For SrTaNO2 (Pmc2_1), the thickness of a film with (010) faces is sought at which the band gap comes to 2.7 eV, with a tolerance of 0.1 eV. Each run is a PBEsol calculation in the unnamed plane-wave code. Calculations are available only at 5.7, 11.5, 17.2 and 23 Å.

The first run, at 17.2 Å, gives 1.6 eV.

A value below the target after one run leaves the direction open, so the next run is placed at 5.7 Å. The result is 2.7 eV.

With this result inside the tolerance, the search is complete.